### Selection among crystals of space group Fm-3m by shear modulus

Calculations with PET-OMat-S in UPET 0.3.1, performed for one candidate at a time, were used to find which of 11 crystals of space group Fm-3m has a shear modulus of 92.34 GPa, within 3.00 GPa.

As a starting point, the following table gives the mean nearest-neighbour distance of each candidate from earlier calculations.

```json
[
  {"candidate": "AuPt7", "mean nearest-neighbour distance (Å)": 2.82},
  {"candidate": "CuPt7", "mean nearest-neighbour distance (Å)": 2.78},
  {"candidate": "Ba2FeTeO6", "mean nearest-neighbour distance (Å)": 2.18},
  {"candidate": "LaGdB12", "mean nearest-neighbour distance (Å)": 1.85},
  {"candidate": "NaIn3", "mean nearest-neighbour distance (Å)": 3.27},
  {"candidate": "FeAu7", "mean nearest-neighbour distance (Å)": 2.91},
  {"candidate": "Ca6SiGeN2", "mean nearest-neighbour distance (Å)": 2.61},
  {"candidate": "MnFeCo6", "mean nearest-neighbour distance (Å)": 2.50},
  {"candidate": "AgPt7", "mean nearest-neighbour distance (Å)": 2.81},
  {"candidate": "Li3Sb", "mean nearest-neighbour distance (Å)": 2.84},
  {"candidate": "Ir7W", "mean nearest-neighbour distance (Å)": 2.75}
]
```

In earlier results for crystals of space group Fm-3m, those with a larger mean nearest-neighbour distance were mostly found to have a lower shear modulus, and the candidates were selected accordingly.

We began with Ba2FeTeO6, whose shear modulus comes out as 33.27 GPa.

Next, LaGdB12 was chosen for its smaller mean nearest-neighbour distance of 1.85 Å, since the previous value was too low. It yields 93.51 GPa.

With this result within the tolerance, the crystal meets the target of 92.34 GPa, and no further candidates were examined.